**Search over strain along [11-20] under uniaxial stress for a target volume per atom in TaCrMo2N4 (P-6m2)**

Task: find the strain along [11-20] under uniaxial stress at which the volume per atom of TaCrMo2N4 (P-6m2) reaches 9.73 Å³, within 0.01 Å³. Calculations use r2SCAN in VASP 6.6.1. The search is confined to -2.25, -1.5, -0.75 and 0 %, since runs are possible at these settings only.

The first run, at 0 %, gives 9.76 Å³. The result so far is too high, and stretching a crystal usually gives it more volume. On that basis the search continues with −1.5 %, which returns 9.68 Å³. A straight line through the two latest points meets the target near −0.56 %, so −0.75 % is chosen. Result: 9.72 Å³. The search ends here, since the result is close enough to the target. Total: three runs.

The runs described above are listed below in the order in which they were carried out.

| strain (%) | volume per atom (Å³) |
|---|---|
| 0 | 9.76 |
| −1.5 | 9.68 |
| −0.75 | 9.72 |